This entry documents a search for the strain along [11-20] under uniaxial stress at which Li2TaNbO6 (R-3) attains a density of 5.821 g/cm³ (tolerance 0.009 g/cm³), using MACE-MPA-0 in MACE. The search is restricted to the computed settings, namely -3, -1.5, 0, +1.5 and +3 %.

A first calculation at 0 % gives 5.780 g/cm³. As stretching a crystal usually lowers its density, and the value obtained so far was too low, the search continued with -1.5 %. The result was 5.827 g/cm³. This value lies within the tolerance of the target, and the search stops after two runs. An interpolation between the runs places the exact value of 5.821 g/cm³ near -1.31 %.